Finding the biaxial strain in the (001) plane that brings BaTiO3 (cubic perovskite) to a chosen band gap

At which biaxial strain in the (001) plane does the band gap of BaTiO3 (cubic perovskite) reach 1.58 eV, within 0.01 eV? Calculations with PBE in VASP answer this. Only the settings 0, +1, +2 and +3 % are available for calculation.

We start at 0 % and obtain 1.70 eV. No setting lies past the first one, and that first run gives a value that is too high. The search therefore turns to the remaining side and tries +1 %, which produces 1.64 eV. Fitting a straight line to the last two runs, we expect the target at about +2.0 %. The run at +2 %, the nearest setting, returns 1.58 eV. The value falls inside the tolerance around the target, which ends the search after three runs.